For AlGa5As6 (P3m1), the biaxial strain in the (0001) plane that brings the mean nearest-neighbour distance to 2.4263 Å within 0.0020 Å was sought through calculations with PBEsol in GPAW. Results can be obtained at -2.4, -1.2, 0, +1.2 and +2.4 %, and at no other settings.

The first run, at 0 %, gave 2.4614 Å. The result up to this point was too high. This, together with the fact that stretching a crystal usually moves its atoms apart, led to −1.2 % being calculated next, and 2.4445 Å was obtained. By a linear estimate, the target is reached at about −2.5 %. The run at the nearest setting, −2.4 %, yielded 2.4269 Å. This result is within the tolerance, so the search was concluded.